The question considered is which biaxial strain in the (001) plane brings the volume per atom of RuSi (P2_13) to 13.48 Å³, with a tolerance of 0.02 Å³. It is answered by PET-MAD-S 1.6 calculations in UPET 0.3.1. Results exist for the settings 0, +1, +2 and +3 % only. Intermediate settings were not computed.

At 0 %, the initial calculation yields 13.11 Å³. As stretching a crystal usually gives it more volume, and the value obtained so far was too low, the search continued with +1 %. The result was 13.22 Å³. From the last two points, a linear estimate puts the target at roughly +3.4 %. The nearest setting is +3 %, where the result is 13.47 Å³. As the result falls within the tolerance, the search is complete.

For reference, every run described above is collected in the table below, in chronological order.

| strain (%) | volume per atom (Å³) |
|---|---|
| 0 | 13.11 |
| 1 | 13.22 |
| 3 | 13.47 |